Searching crystals of space group C2 that contain phosphorus for a chosen density

Here we look for a crystal with a density of 3.1 g/cm³, within 0.2 g/cm³, among 12 crystals of space group C2 that contain phosphorus. One candidate at a time is calculated with PBE using GPAW 26.7.0.

Before starting, here is the mean atomic mass of each candidate, which is already known.

| candidate | mean atomic mass (u) |
|---|---|
| Nb6As5P | 80 |
| Al7As4P3 | 42 |
| Mg2Ge2As3P | 56 |
| Zn2GeP2I2 | 74 |
| Al3As2PO12 | 25 |
| TaNb3P4 | 73 |
| Nb4AsP3 | 67 |
| Al7Sb4P3 | 55 |
| Al5Sb2As2P | 56 |
| NaFeP2S7 | 33 |
| Zn2GeP2Br2 | 61 |
| Al5Sb2AsP2 | 52 |

What do earlier results for crystals of space group C2 that contain phosphorus tell us? Mostly, a higher mean atomic mass goes together with a higher density, and we will let this guide the choice.

As a first try, Mg2Ge2As3P gives 3.8 g/cm³. That is too high, so next is a crystal with a lower mean atomic mass: Al7Sb4P3, at 55 u. It gives 3.6 g/cm³. The value lies above the target. A crystal with a lower mean atomic mass is therefore next: Al5Sb2AsP2, whose mean atomic mass is 52 u. It gives 3.5 g/cm³. Because the result is too high, we choose Al7As4P3, whose mean atomic mass of 42 u is lower. Its result is 3.1 g/cm³. Here we have found the crystal we wanted, after four runs.